## Crystals that contain scandium with a given formation energy

The search seeks, among 13 crystals that contain scandium, one with a formation energy of -1.77 eV/atom to within 0.08 eV/atom, calculating each candidate in turn with MS2 in GPAW. The mean atomic mass of each candidate is already known:

```
candidate     structure  mean atomic mass (u)
ScCuNF             P3m1                    35
ScAl2InN4          P4mm                    34
ScHF2            P4/mmm                    21
ScN            P6_3/mmc                    29
YScN2              P3m1                    40
Y2ScAlO6          P-6m2                    35
ScAuSn     half-Heusler                   120
Li2YScS4           C2/m                    34
ScInN2           P4/mmm                    47
ScAuGe     half-Heusler                   105
Li2ScBiS4          C2/m                    50
ScGaN2             P3m1                    36
ScAuSi     half-Heusler                    90
```

In earlier results for crystals that contain scandium, those with a higher mean atomic mass mostly showed a higher formation energy. Candidates are chosen with this in mind.

1. The first calculation, of ScInN2, yields -0.88 eV/atom.
2. Too high, so the search turns to a lower mean atomic mass, choosing ScHF2 (21 u), which gives -2.72 eV/atom.
3. To raise the result, YScN2, with a higher mean atomic mass of 40 u, is calculated next: -1.74 eV/atom.

This crystal is therefore the one sought, and the search ends.